**Locating a crystal of specified minimum direct gap among crystals of space group R3m**

Among 15 crystals of space group R3m, one is sought whose minimum direct gap lies within 0.1 eV of 3.4 eV. The minimum direct gap is obtained candidate by candidate from WC calculations in GPAW.

The table below lists the mean nearest-neighbour distance for each candidate, taken from earlier calculations.

```
candidate,mean nearest-neighbour distance (Å)
CaZnO2,2.0242
B2SbAs,2.1143
SrPH,1.8609
NaSeCN,1.6935
GaBN2,1.6544
ScBN2,1.6974
Al2AsP,2.3935
GaAlSb2,2.6517
MgZnO2,1.9693
Si3Ge,2.3651
BaTiO3,2.0676
Zn2AsI,2.4680
NaGeNO,1.8769
GaInP2,2.4149
ZnCdSe2,2.4876
```

Earlier results for crystals of space group R3m show that those with a larger mean nearest-neighbour distance mostly have a smaller minimum direct gap. This guides the choice of candidate.

Starting with B2SbAs, one obtains 1.4 eV. The value lies below the target, so NaSeCN, whose mean nearest-neighbour distance of 1.6935 Å is smaller, is calculated next, giving 3.4 eV. With the target of 3.4 eV met within the tolerance, the search ends here, after two runs, with this crystal.